Calculations with r2SCAN in the unnamed plane-wave code were made for one candidate after another, to find among 12 films with (11-20) faces one with a surface energy of 0.7 J/m² within 0.1 J/m². Values of the mean nearest-neighbour distance, taken from earlier calculations, were available for all candidates and are listed below.

| candidate | crystal structure | film | mean nearest-neighbour distance (Å) |
|---|---|---|---|
| NbS(11-20) | NiAs type | 6.5 Å | 2.4245 |
| RuO3(11-20) | P6_322 | 9.4 Å | 1.8068 |
| ZnCdSe2(11-20) | P3m1 | 6.2 Å | 2.4578 |
| ScTlS2(11-20) | P6_3/mmc | 3.7 Å | 2.6170 |
| SiC(11-20) | R-3m | 7.7 Å | 1.6871 |
| TiTaCN(11-20) | R3m | 6.1 Å | 2.0476 |
| Al6Ni2CuPt(11-20) | P3m1 | 4.1 Å | 2.4407 |
| Al4SbAsP2(11-20) | R3m | 10.1 Å | 2.3953 |
| Cd5SeS4(11-20) | R3m | 4.2 Å | 2.4735 |
| Y2ZnNiO6(11-20) | R-3 | 10.9 Å | 1.9426 |
| GaCuO2(11-20) | R-3m | 5.9 Å | 1.8519 |
| MgCdS2(11-20) | P3m1 | 8.1 Å | 2.4215 |

In earlier results for films with (11-20) faces, those with a larger mean nearest-neighbour distance had mostly shown a lower surface energy. The candidates were selected on this basis.

The first candidate, MgCdS2(11-20), gave a surface energy of 0.5 J/m². The result fell short of the target, and Al4SbAsP2(11-20), whose mean nearest-neighbour distance was 2.3953 Å, was chosen for its smaller mean nearest-neighbour distance. It gave 0.8 J/m². This crystal was the one sought, and no further candidates were examined.